We want a crystal with a minimum direct gap of 1.359 eV, to within 0.100 eV, from a list of 14 crystals of space group P-4m2. The calculations, with G0W0@PBE in VASP, go one candidate at a time. The atomic positions and cell shapes come from an earlier relaxation with PBE, a different method from the one used for the values themselves.

To guide the choice, the table below gives the mean atomic mass of each candidate, which is known in advance.

```
candidate  mean atomic mass (u)
ZrHfO4                    55.62
GaIn3P4                   67.26
InBN2                     38.41
MgZnO2                    30.42
Be2TeS                    44.42
LaNbO4                    49.30
ScNbO4                    33.64
Hf3TiS8                   69.98
Al2SbAs                   62.66
ZrSiO4                    30.55
YNbO4                     40.97
Cd2TeSe                  107.85
GeC3                      27.17
HfTiO4                    48.39
```

In earlier results for crystals of space group P-4m2, the mean atomic mass and the minimum direct gap have mostly moved in opposite directions, so that a higher mean atomic mass meant a smaller minimum direct gap. The search follows this trend.

The first candidate is LaNbO4, whose minimum direct gap comes out at 3.061 eV.

Too high, so we move to a higher mean atomic mass. The choice is Hf3TiS8, whose mean atomic mass is 69.98 u, and its result is 1.064 eV.

A straight line through the last two results puts the target at a mean atomic mass of about 66.93 u. Of the candidates left, GaIn3P4 comes nearest (67.26 u), and it gives 1.057 eV.

Against expectation, the result for GaIn3P4 is further from the target than before. The mean atomic mass is only part of the story, and the search proceeds. To bring the value up toward the target, we take Al2SbAs, with a lower mean atomic mass of 62.66 u. Its result is 1.344 eV.

That result lies within the tolerance, which makes this crystal the one being sought. The search ends after four runs.